Adjusting strain along [001] under uniaxial stress to reach a target density in TaSnSe4 (P2/m)

The question is: what strain along [001] under uniaxial stress brings the density of TaSnSe4 (P2/m) to 7.134 g/cm³, to within 0.006 g/cm³? The calculations use LDA in SIESTA 5.4.2. Only the following settings can be used in a run: 0, +1.5, +3 and +4.5 %.

The first run, at +1.5 %, gives 7.095 g/cm³. At this point the result is too low. It is known that stretching a crystal usually lowers its density. Applying this, the next setting is 0 %, and the run gives 7.133 g/cm³. This is within the tolerance, so the search ends.